**Among crystals that contain aluminium, a crystal with the wanted formation energy**

Goal: find, among 9 crystals that contain aluminium, a crystal whose formation energy is -1.7435 eV/atom give or take 0.1000 eV/atom. Method: SevenNet-0, code: SevenNet 0.13.0, one crystal per run.

For each candidate, the mean nearest-neighbour distance is known from earlier calculations and is given in the following table.

```
candidate   structure  mean nearest-neighbour distance (Å)
Al4B4P7N           Cm                               2.0072
La2ScAlO6      P4/mbm                               2.0695
AlIn3As3N        P3m1                               2.4224
AlIn4AsP4          Cm                               2.5073
AlGaAuSb3        Imm2                               2.6896
Al6CoNi2        P-3m1                               2.4215
AlGa5Sb5As         Cm                               2.6281
Ba2TaAlO6      P4/mmm                               2.1531
Al2Co5           R-3m                               2.4296
```

Among crystals that contain aluminium, a larger mean nearest-neighbour distance mostly goes with a higher formation energy, according to earlier results. This tells us where to look first. For Al2Co5, the first candidate, the formation energy is -0.2684 eV/atom. The result is above the target. We move to a smaller mean nearest-neighbour distance and pick Ba2TaAlO6 (2.1531 Å), which gives -2.9863 eV/atom. Since we fell short, we look for a larger mean nearest-neighbour distance. Al6CoNi2, at 2.4215 Å, gives -0.4905 eV/atom. This search ended without a match. Going by the results so far and the rule that guided the search, the crystal we want should have a mean nearest-neighbour distance between 2.1531 Å and 2.4215 Å, but none of the candidates we have not yet tried falls in that range. The closest we came was Ba2TaAlO6, at -2.9863 eV/atom.